### Looking through crystals that contain tellurium for a crystal of the right band gap

We want to find, among 13 crystals that contain tellurium, one with a band gap of 1.58 eV (within 0.08 eV). Each candidate is calculated in turn using HSE06 in VASP. Before these calculations, the structures had been relaxed with a different method, r2SCAN. Each candidate's mean atomic mass is known beforehand and shown below.

| candidate | structure | mean atomic mass (u) |
|---|---|---|
| Zn4Te2SeS | P3m1 | 78.5 |
| ZnPb3Te4 | Cmmm | 149.7 |
| BeTe | NiAs type | 68.3 |
| CdAg2SnTe2Se2 | C2 | 107.5 |
| GeTe | rock salt | 100.1 |
| BiTe | P6_3/mmc | 168.3 |
| Al2CuAgTe4 | Aem2 | 92.0 |
| Cu2HgSiTe4 | Pmn2_1 | 108.3 |
| Ga2TeS2 | I4_1md | 66.2 |
| AlGaCu2Te2Se2 | C2 | 79.6 |
| ZnCdTe2 | R3m | 108.2 |
| Cd2HgTe3 | P3m1 | 134.7 |
| Zn5Te4Se | Cm | 91.6 |

To choose the next candidate, it helps that for crystals that contain tellurium a higher mean atomic mass has mostly gone with a smaller band gap in earlier results.

Starting with ZnPb3Te4, the calculated band gap is 0.00 eV. Too low, so the next choice is Al2CuAgTe4, whose mean atomic mass is lower at 92.0 u. The result is 0.98 eV. That is too low, so the next candidate should have a lower mean atomic mass: Ga2TeS2, with 66.2 u. It gives 3.06 eV. A straight line through the last two results puts the target at a mean atomic mass of about 84.6 u. Of the remaining candidates, AlGaCu2Te2Se2 is closest, at 79.6 u, and it gives 1.51 eV. So this is the one, and the search ends after four runs.